For SiGeO4 (Cmmm), we vary the biaxial strain in the (001) plane until the band gap matches 5.406 eV within 0.020 eV. All runs use G0W0@PBEsol in VASP 6.6.1. All calculations use structures that we first relax with PBEsol. The available settings are limited to 0, +1, +2 and +3 %.

A first run at 0 % gives a value of 5.571 eV. Because the first run already sits at the end of the available range and its result is too high, the search continues on the one remaining side with +2 %, which yields 5.263 eV. The last two runs define a straight line that meets the target at about +1.1 %. We therefore calculate at +1 %, the nearest option, which gives 5.403 eV. The result meets the target of 5.406 eV within the tolerance, so the search stops after three runs.

The following table collects every run from this section, in the order of execution.

```
strain (%)  band gap (eV)
0                   5.571
2                   5.263
1                   5.403
```